Searching crystals that contain cadmium for a chosen shear modulus

Which of 14 crystals that contain cadmium gives a shear modulus of 48 GPa? We accept results within 1 GPa. Calculations use MACE-MPA-0 in MACE 0.3.16, one candidate at a time. The table below shows the formation energy for each candidate. These values come from earlier calculations.

\begin{tabular}{lrr}
\hline
candidate & structure & formation energy (eV/atom) \\
\hline
ZnBe10CdO12 & P1 & -2.50 \\
Zn3CdO4 & P-43m & -1.44 \\
ZnCdCu2O4 & P4/mmm & -0.82 \\
EuLu3Cd2Hg2 & P-4m2 & -0.38 \\
TiCdH2O4 & Pm & -1.93 \\
Mg3Zn4CdO8 & P3m1 & -1.96 \\
Ba2CdO3 & Pnma & -2.16 \\
Zn4Cd2TeSe2S3 & Cm & -0.63 \\
Ga2CdO4 & R3m & -1.72 \\
Zn4Cd2Te2SeS3 & Cm & -0.58 \\
Cd2SnO4 & spinel & -1.37 \\
CdCu2GeO4 & P-3m1 & -0.91 \\
ZnCdHgTe3 & P3m1 & -0.37 \\
CdSiGeSnO7 & P1 & -2.03 \\
\hline
\end{tabular}

The choice is guided by earlier results for crystals that contain cadmium. They show that a higher formation energy mostly comes with a lower shear modulus.

1. The first candidate is CdSiGeSnO7. Its shear modulus comes out as 53 GPa.
2. The result is above the target. The next candidate should have a higher formation energy. We take TiCdH2O4, whose formation energy is −1.93 eV/atom, and get 48 GPa.

This is the crystal the search was after. It took two runs to find it.